A worked search: matching a target elastic constant C44 among crystals of the CsCl type

Here we search 9 crystals of the CsCl type for one with an elastic constant C44 of 88 GPa, with a tolerance of 5 GPa. Each step is an LDA calculation in VASP for a single candidate. The table below lists the volume per atom of each candidate, taken from earlier calculations.

```
candidate,volume per atom (Å³)
AlCo,10.960
AlIr,13.203
CuRu,12.117
MgTl,22.798
MnMo,12.647
AlRh,12.883
LiAg,14.214
ZnNi,11.129
FePd,13.025
```

For crystals of the CsCl type, earlier results suggest that a larger volume per atom usually goes with a lower elastic constant C44. This helps us decide which candidate to try. Our first calculation is for LiAg, with a result of 39 GPa. To bring the value up toward the target, we try ZnNi, with a smaller volume per atom of 11.129 Å³. The result is 130 GPa. From a linear estimate through the last two points, the target lay near a volume per atom of 12.553 Å³. The nearest candidate left was MnMo, with 12.647 Å³. Its result was 88 GPa. This crystal matches the target closely enough, and the search is complete.